**Mean nearest-neighbour distance of AlInSbP (Pmm2) as a function of biaxial strain in the (010) plane**

At which biaxial strain in the (010) plane does the mean nearest-neighbour distance of AlInSbP (Pmm2) reach 2.526 Å, within 0.002 Å? SevenNet-l3i5+D3(BJ) calculations in SevenNet answer this. The entries for this crystal cover -1.5, -0.75, 0, +0.75 and +1.5 % and no other settings.

At 0 %, the starting point, the result is 2.517 Å.
The last result is too low. As stretching a crystal usually moves its atoms apart, the next candidate is +1.5 %, whose run gives 2.534 Å.
By linear estimate from the last two runs, the target lies near +0.79 %. The run at +0.75 %, the closest setting available, gives 2.525 Å.
This is within the tolerance of the target, and the search ends after three runs.